## Which of the crystals of space group R-3m that contain ruthenium has the wanted elastic constant C12: work so far

The question is which of 11 crystals of space group R-3m that contain ruthenium has an elastic constant C12 of 185 GPa, within 4 GPa. We calculate the elastic constant C12 with MACE-MPA-0 in MACE 0.3.16, one candidate at a time.

For each candidate, the formation energy is known from previous calculations, as listed below.

```
candidate	formation energy (eV/atom)
Co2RhRu	0.15
AlInCo4Ru2	0.06
CoNiRu2	0.19
Ni3RuSi8	-0.35
CoNi2RuSi8	-0.39
NiRuSi4	-0.34
RuMoN2	0.27
IrRuSi4	-0.40
Al2RuB6	0.02
Pt3Ru2	-0.02
CoRuSi4	-0.36
```

For crystals of space group R-3m that contain ruthenium, previous results suggest that the formation energy and the elastic constant C12 tend to rise together: a higher formation energy mostly means a higher elastic constant C12. The search makes use of this.

The search begins with AlInCo4Ru2, with an elastic constant C12 of 172 GPa.

The target lies higher, so we went to a crystal with a higher formation energy: Co2RhRu, at 0.15 eV/atom, which gives 170 GPa.

Against the rule of thumb, Co2RhRu takes us further from the target. Clearly the formation energy is not the only factor. Since the value is too low, we picked RuMoN2, which has a higher formation energy of 0.27 eV/atom. The result is 239 GPa.

A linear estimate from the two most recent results gives a formation energy of about 0.18 eV/atom. The nearest remaining crystal is CoNiRu2, with 0.19 eV/atom, and it gives 185 GPa.

This is within the tolerance, so this crystal is the one sought.